Screening crystals that contain thorium for a target maximum zone-centre phonon frequency without LO shift

The task was to identify which of 9 crystals that contain thorium has a maximum zone-centre phonon frequency without LO shift of 100.0 cm⁻¹ within 10.0 cm⁻¹. The maximum zone-centre phonon frequency without LO shift was computed successively for individual candidates with r2SCAN in VASP 6.6.1.

Values of the volume per atom from earlier calculations are collected for all candidates in the following table.

```
candidate  structure  volume per atom (Å³)
Th3Al2        P4/mbm                  27.6
Th3Ge2        P4/mbm                  26.6
ThBi2         P4/nmm                  32.2
ThBi       CsCl type                  30.6
ThP        CsCl type                  22.5
ThSb       CsCl type                  28.9
ThTc2Si2      I4/mmm                  17.8
ThAl2         P6/mmm                  23.4
ThAs       CsCl type                  24.3
```

Earlier results for crystals that contain thorium show that those with a larger volume per atom mostly have a lower maximum zone-centre phonon frequency without LO shift. This trend was used to guide the choice among the candidates. We began with ThP, for which the maximum zone-centre phonon frequency without LO shift is 185.8 cm⁻¹. To lower the result, we selected a crystal with a larger volume per atom: Th3Ge2, at 26.6 Å³. Its calculation yields 171.4 cm⁻¹. As the result exceeds the target, we turned to a crystal with a larger volume per atom, namely ThSb (28.9 Å³), which yields 110.7 cm⁻¹. Linear estimation from the two most recent results points to a volume per atom of about 29.3 Å³. Among the remaining crystals, ThBi, with 30.6 Å³, is closest and gave 95.4 cm⁻¹. This agrees with the target of 100.0 cm⁻¹ within the tolerance, so this crystal is the one sought, identified after four runs.